The question for LiMo6Se8 (R-3) is at which biaxial strain in the (0001) plane its mean nearest-neighbour distance reaches 2.5333 Å, within 0.0005 Å. We answer it with PBEsol calculations in VASP. For this study, runs are limited to -4.5, -3, -1.5 and 0 %, with nothing in between.

We start at 0 % and get 2.5226 Å. Run one was already at the end of the range, and the value was too low. That leaves one direction to go, so the next run used −1.5 %. Result: 2.5255 Å. From the last two runs, a linear estimate lands at about −5.5 %. The closest setting we can use is −4.5 %. Result: 2.5333 Å. That result is within the tolerance, which wraps up the search after three runs.